### Sn (diamond): finding the share of Sn replaced by Si for a given volume per atom

For Sn (diamond), which share of Sn replaced by Si gives a volume per atom of 22.79 Å³, within 0.70 Å³? Each run is a PBEsol calculation in VASP. The set of possible settings is fixed. It consists of 0, 12.5, 62.5, 75 and 100 %.

The first run is at 62.5 %. It gives 25.02 Å³. The result exceeds the target. To find the direction, a second run is made at 0 %. Result: 34.94 Å³. From the last two runs, a straight line puts the target at about 77 %. At 75 % the value is 23.24 Å³. The target was 22.79 Å³. This result is within the tolerance, so the search ends.

Below is every run from the text above, in the order of calculation.

| share replaced (%) | volume per atom (Å³) |
|---|---|
| 62.5 | 25.02 |
| 0 | 34.94 |
| 75 | 23.24 |